## Finding the biaxial strain in the (001) plane that gives Zn3CdTe2S2 (P-4m2) a set mean nearest-neighbour distance

LAMMPS 22 Jul 2025 calculations with Stillinger-Weber guide the search. The target is a mean nearest-neighbour distance of 2.490 Å for Zn3CdTe2S2 (P-4m2), within 0.001 Å. We vary the biaxial strain in the (001) plane. Our data set gives results at -1.6, -0.8, 0, +0.8 and +1.6 % only.

Run one uses 0 % and yields 2.499 Å. Here stretching a crystal usually moves its atoms apart. Our result is too high, so -0.8 % is the sensible next step. It yields 2.494 Å.

Fit a straight line to the last two points. It predicts the target at about -1.44 %. At -1.6 %, the nearest setting, we obtain 2.490 Å. We are within the tolerance now, and the search stops after three runs.